## Finding the pressure at which KBr (rock salt) has the desired mean nearest-neighbour distance

The task is to find the pressure that gives KBr (rock salt) a mean nearest-neighbour distance of 3.1301 Å within 0.0100 Å. Each run is a PBEsol calculation in VASP. We can run the calculations at 0, 1.5, 3 and 6 GPa and at no other setting.

Starting at 0 GPa, the result is 3.2779 Å.

So far the value is too high. The next setting follows from the fact that pressure usually brings the atoms closer together, which points to 3 GPa. Its result is 3.1308 Å.

That is within the tolerance, so the search stops here.